Target: a density of states near the Fermi level of 0.290 states/eV per atom, within 0.020 states/eV per atom, among 12 crystals of space group P4/mmm that contain oxygen. Method: PBE+U in GPAW, one candidate per run. The geometries come from a prior relaxation with PBEsol, a method other than the one used for the properties. For every candidate, the mean atomic mass is known in advance:

| candidate | mean atomic mass (u) |
|---|---|
| NbFePb2O6 | 65.91 |
| V2GaAgO6 | 37.55 |
| La2TiRuO6 | 52.28 |
| BaCaCr2O6 | 37.74 |
| Sr2VFeO6 | 37.80 |
| La2TiFeO6 | 47.75 |
| Sr2VBiO6 | 53.12 |
| La2AlFeO6 | 45.66 |
| SrCoCO2 | 38.11 |
| SrGaCO2 | 40.27 |
| La2AlRuO6 | 50.19 |
| SrFeNO2 | 37.89 |

In earlier results for crystals of space group P4/mmm that contain oxygen, those with a higher mean atomic mass mostly had a lower density of states near the Fermi level. This trend is used to decide which candidate to try next. The first run is for La2TiFeO6 and gives 0.217 states/eV per atom. The result lies below the target, which points to a lower mean atomic mass. The next candidate is La2AlFeO6, with 45.66 u, and it gives 0.031 states/eV per atom. The result for La2AlFeO6 moved away from the target, against the rule of thumb, so the mean atomic mass is not all that counts. The search continues. Since the value is too low, the next crystal should have a lower mean atomic mass. The choice is V2GaAgO6, at 37.55 u, and it yields 0.285 states/eV per atom. The result matches the target of 0.290 states/eV per atom within the tolerance, and this crystal is the one sought. The search ends after three runs.